The question here is which biaxial strain in the (0001) plane sets the volume per atom of BiTe (P-3m1) to 33.482 Å³, within 0.020 Å³, and we answer it with PBE+D3(BJ) calculations in GPAW 26.7.0. Only the settings -1.5, -1, -0.5 and 0 % are open to calculation.

Our first run uses -1.5 % and returns 33.047 Å³. The value so far is too low. Since stretching a crystal usually gives it more volume, the next run moves to -0.5 %, which gives 33.346 Å³.

A linear estimate from the last two runs places the target near -0.05 %. We run at 0 %, the closest setting available, and obtain 33.496 Å³. The result meets the target within the tolerance, and the search stops after three runs.